**Finding the biaxial strain in the (010) plane that gives Ge5C7 (Cm) a set mean nearest-neighbour distance**

The task: find the biaxial strain in the (010) plane that gives Ge5C7 (Cm) a mean nearest-neighbour distance of 1.747 Å, within 0.001 Å. We calculate with r2SCAN in the unnamed plane-wave code. Only a fixed set of settings is available: -2.25, -1.5, -0.75 and 0 %.

We begin with -2.25 %. This gives 1.741 Å.

Here stretching a crystal usually moves its atoms apart. Our result is too low, so -0.75 % is the sensible next step. It yields 1.753 Å.

The linear estimate from the last two runs is about -1.50 %. The nearest setting we can use is -1.5 %. The result is 1.747 Å.

This meets the target of 1.747 Å. The search ends.

Here are all the runs in order.

\begin{tabular}{lr}
\hline
strain (\%) & mean nearest-neighbour distance (Å) \\
\hline
-2.25 & 1.741 \\
-0.75 & 1.753 \\
-1.5 & 1.747 \\
\hline
\end{tabular}